Using the unnamed code with HSE06, we search for the thickness of a film with (11-20) faces at which the minimum direct gap of InHgPSe (R3m) equals 1.68 eV, allowing 0.01 eV. Runs can be performed at 6.3, 8.4, 10.5 and 12.6 Å, but not at any intermediate setting.

Starting at 12.6 Å, we obtain 1.36 eV. Our first choice was an extreme setting, and its result was too low. All remaining candidates therefore lie on one side, and 10.5 Å comes next, with a result of 1.45 eV.

The last step went the right way but not far enough, so we go on to 8.4 Å, which gives 1.69 eV. This matches the target of 1.68 eV within the tolerance, so the search ends.

The runs are gathered in the table that follows, in the order they were performed.

```
thickness (Å),minimum direct gap (eV)
12.6,1.36
10.5,1.45
8.4,1.69
```